# A survey of elemental crystals in pursuit of a target Drude plasma energy

Here, 11 elemental crystals are candidates for a Drude plasma energy of 6.566 eV, with a tolerance of 0.100 eV. Their Drude plasma energies are calculated singly with PBE, run in SIESTA, until one fits.

The following table gives the Fermi velocity for every candidate, taken from earlier calculations.

| candidate | structure | mean Fermi velocity (×10⁵ m/s) |
|---|---|---|
| Sn | I4_1/amd | 12.5 |
| In | I4/mmm | 14.4 |
| Cu | fcc | 11.3 |
| Na | C2/m | 10.6 |
| Ag | hcp | 13.6 |
| Y | bcc | 2.7 |
| Zr | fcc | 4.8 |
| Na | hcp | 11.2 |
| Li | fcc | 8.0 |
| Mo | bcc | 7.9 |
| V | bcc | 3.9 |

In elemental crystals, as earlier calculations show, a higher Fermi velocity mostly coincides with a higher Drude plasma energy. The search takes this tendency as its guide.

For Cu, the first crystal examined, the result is 9.086 eV. The result exceeds the target, and the search turns to a lower Fermi velocity. The choice is Zr, at 4.8 ×10⁵ m/s, which yields 6.590 eV. This is the crystal the search was meant to find, and it took two runs to reach it.